Target: formation energy of -1.887 eV/atom, tolerance 0.060 eV/atom. Candidates: 10 crystals that contain cadmium. Method: PBEsol+D3(BJ). Program: SIESTA. Calculations are made one candidate at a time.

For each candidate, the volume per atom from earlier calculations is as follows.

```
candidate                  volume per atom (Å³)
MgCdS2O8 (Amm2)                           11.41
CaCdS2O8 (Amm2)                           12.12
Cd4TeSeS2 (Cm)                            27.29
Mg5CdTe6 (Pm)                             32.95
Mg2ZnCdO4 (P3m1)                          12.76
Cd4SeS3 (Cm)                              25.21
SrCdS2O8 (Amm2)                           13.01
NaCdF3 (cubic perovskite)                 16.35
Cd4HgSe5 (I-4m2)                          28.09
Cd3Cl4F2 (I4/mmm)                         26.33
```

The choice is guided by earlier results for crystals that contain cadmium: in these, the formation energy is mostly higher where the volume per atom is larger.

Starting with Mg2ZnCdO4, the calculation yields a formation energy of -2.001 eV/atom. To raise the result, SrCdS2O8 is chosen, whose volume per atom is larger (13.01 Å³). Its value is -1.884 eV/atom. The result agrees with the target of -1.887 eV/atom within the tolerance. This crystal is therefore the one sought, found after two runs.